Search over pressure for a target density in TaN (rock salt)

The task for TaN (rock salt) is to find the pressure that brings its density to 15.726 g/cm³, within 0.020 g/cm³, using PBEsol calculations in VASP 6.6.1. Of all possible settings, only 0, 2.5, 5 and 7.5 GPa can be used in a run.

Starting point 0 GPa yields 15.412 g/cm³. With the value too low and the fact that pressure raises the density, 5 GPa is the next setting to run. It yields 15.622 g/cm³. Fitting a straight line to the last pair of runs points to about 7.5 GPa. At 7.5 GPa, the nearest setting on offer, the result is 15.724 g/cm³. Close enough to 15.726 g/cm³. Done after three runs.

All runs described above are listed below in the order they were made.

```
pressure (GPa)  density (g/cm³)
0                        15.412
5                        15.622
7.5                      15.724
```